# Tuning the mean nearest-neighbour distance of KIO3 (R3m) by biaxial strain in the (10-10) plane

We determine the biaxial strain in the (10-10) plane at which the mean nearest-neighbour distance of KIO3 (R3m) reaches 2.0841 Å, within 0.0004 Å, using PET-OMAD-S calculations in UPET. Calculations are available only at -0.8, 0, +0.8 and +1.6 %.

Starting at +0.8 %, we obtain 2.0880 Å.

This is above the target, and a single run does not show which way to move, so a second run is made at +1.6 %. It gives 2.0843 Å. This result lies within the tolerance, which ends the search after two runs.